## Finding the biaxial strain in the (0001) plane that gives Si3Ge3N8 (R3) a target density

This search aims to find the biaxial strain in the (0001) plane at which Si3Ge3N8 (R3) attains a density of 4.855 g/cm³, to within 0.010 g/cm³, using PET-MAD-S 1.6 calculations in UPET. Runs were possible at -1.6, -0.8, 0, +0.8 and +1.6 % and at no other settings, which limits the question to these points.

At 0 %, the initial run gives 4.743 g/cm³.

The value so far was too low. Because stretching a crystal usually lowers its density, the next run used −1.6 %, which gave 4.859 g/cm³.

The result falls within the tolerance, which ends the search after two runs.

Interpolated between the calculated settings, the point giving exactly 4.855 g/cm³ lies at about −1.545 %.